## Target density among crystals that contain nitrogen

Which of 9 crystals that contain nitrogen has a density of 16.2 g/cm³, within 0.5 g/cm³? Candidates were calculated one at a time with BLYP+D3(BJ) in the unnamed code. For all candidates the mean atomic mass was known in advance:

| candidate | mean atomic mass (u) |
|---|---|
| Ta3N (P-3m1) | 139.2 |
| AlN (zinc blende) | 20.5 |
| GaN (zinc blende) | 41.9 |
| AlN (rock salt) | 20.5 |
| TaN (rock salt) | 97.5 |
| ZrN (rock salt) | 52.6 |
| BN (Fmm2) | 12.4 |
| HfN (zinc blende) | 96.2 |
| GaN (wurtzite) | 41.9 |

Previous results for crystals that contain nitrogen indicated that the density mostly rose with the mean atomic mass, those with a higher mean atomic mass having a higher density. The search followed this.

First, ZrN was calculated: 7.4 g/cm³. The value was below the target. A higher mean atomic mass was needed, and Ta3N, at 139.2 u, gave 16.0 g/cm³. This crystal met the target within the tolerance, so the search ended here.